## Reaching a target minimum optical phonon frequency in InP (zinc blende) by adjusting the biaxial strain in the (001) plane

This section asks what biaxial strain in the (001) plane brings the minimum optical phonon frequency of InP (zinc blende) to 291.91 cm⁻¹. A tolerance of 0.70 cm⁻¹ applies, and the calculations use rev-vdW-DF2 in VASP. No settings other than -2, -1, +1 and +2 % can be run.

A first run at +2 % gives 278.94 cm⁻¹. The opening run, at an outermost setting, returned a value below the target. All remaining candidates lie on one side of it. The search continues with +1 %, which gives 283.87 cm⁻¹. Fitting a straight line through the last two runs suggests about -0.6 %. At -1 %, the nearest available setting, the value is 291.46 cm⁻¹. This result is within the tolerance. No further run is needed.